# GaIn3As2P2 (Cm): strain along [010] under uniaxial stress required for a given uniaxial stress

Task: find the strain along [010] under uniaxial stress at which the uniaxial stress of GaIn3As2P2 (Cm) reaches -1.01 GPa, within 0.09 GPa. Calculations use r2SCAN in VASP 6.6.1. The available settings are limited to -1, -0.5, +0.5 and +1 %, and no runs are possible in between.

A first run at -0.5 % gives a value of -0.47 GPa.

The result so far is too high, and more stretching needs more tensile stress. On that basis the search continues with -1 %, which returns -0.96 GPa. This agrees with the target within tolerance, which ends the search.